**Finding the biaxial strain in the (111) plane that gives Li4TiNb3 (Im-3m) a chosen density**

At which biaxial strain in the (111) plane does the density of Li4TiNb3 (Im-3m) reach 5.024 g/cm³, to within 0.010 g/cm³? Calculations with MACE-MPA-0 in MACE are used to find out. Calculations can be run only at the following settings: -3, -2, -1 and 0 %.

The search starts at 0 %. The result there is 4.947 g/cm³. The value so far is too low. Since stretching a crystal usually lowers its density, the next setting to try is −1 %, which gives 5.030 g/cm³. The value lies inside the tolerance, so the search finishes with two runs. If we interpolate between the runs, the value of exactly 5.024 g/cm³ corresponds to about −0.93 %.